Search of crystals of four elements for a set value of band gap

Which of 10 crystals of four elements has a band gap of 1.433 eV, within 0.100 eV? To answer this, the band gap is calculated for one candidate at a time with HSE06@PBE in GPAW 26.7.0. All crystal structures were relaxed beforehand with PBEsol.

The mean atomic mass of each candidate is already known and is listed below.

```
candidate    structure  mean atomic mass (u)
ZrHf2Si3N8          P1                    46
Al10Sb5As4P         P1                    60
Cd4TeSeS2        P-4m2                    90
Al2GaIn2As5         Cm                    73
ZrHfPb2O6         I4mm                    78
CaZr2PbO6         P4mm                    53
PtSn3Se7S           Cm                    95
Mg2Zn3Cd3O8       P3m1                    44
Al2Ga2Sb3P        Amm2                    74
GaIn3C6N12          R3                    30
```

Among crystals of four elements, a higher mean atomic mass has mostly gone with a smaller band gap in earlier results, and the choice of candidates is guided by this.

First, CaZr2PbO6 is calculated, giving a band gap of 4.072 eV.

Too high, so the search moves to a higher mean atomic mass. PtSn3Se7S, at 95 u, yields 0.779 eV.

A linear estimate from the last two results places the target at a mean atomic mass of about 87 u. The nearest remaining candidate is Cd4TeSeS2, at 90 u, which yields 1.219 eV.

Since the result falls short of the target, ZrHfPb2O6 is chosen next for its lower mean atomic mass of 78 u. Its value is 3.220 eV.

The search was closed after four runs without a match. On the results so far and the rule guiding the search, the crystal sought should have a mean atomic mass between 78 u and 90 u, yet none of the untried candidates falls within that interval. The closest value found was that of Cd4TeSeS2, at 1.219 eV.